We look for the share of Sc replaced by Mn that brings the net spin moment per atom of ScS (rock salt) to 2.318 μB, within 0.090 μB, calculating each setting with PBEsol in FLEUR. Before these calculations, the structures were relaxed with r2SCAN. We can only run the calculations at 25, 50, 75 and 100 %.

First setting: 50 %. Result: 1.080 μB. That is too low. One run does not show which way to go, so a second run follows at 100 %. It gives 2.337 μB.

The result matches the target within the tolerance, so we stop here. If exactly 2.318 μB were needed, interpolation between the runs points to about 99.2 %.